## Tuning the minimum optical phonon frequency of LaB2 (P6/mmm) by biaxial strain in the (11-20) plane

Task: find the biaxial strain in the (11-20) plane at which LaB2 (P6/mmm) has a minimum optical phonon frequency of 290.0 cm⁻¹ (tolerance 2.0 cm⁻¹). Method: PBE, in CP2K. Only the settings -1.5, 0, +1.5 and +3 % are available for calculation.

The first run is at +3 % and gives 251.2 cm⁻¹. Since the first run already sat at an end of the range and came out too low, every remaining candidate lies on one side of it. Next: +1.5 %. Result: 267.7 cm⁻¹. A straight line through the last two runs reaches the target at about −0.5 %. The nearest available setting is 0 %, which gives 275.2 cm⁻¹. Right direction, too short. Next run at −1.5 %: 290.2 cm⁻¹. This is within the tolerance, and the search ends.

The runs, in order of execution:

| strain (%) | min. optical phonon at Γ (cm⁻¹) |
|---|---|
| 3 | 251.2 |
| 1.5 | 267.7 |
| 0 | 275.2 |
| −1.5 | 290.2 |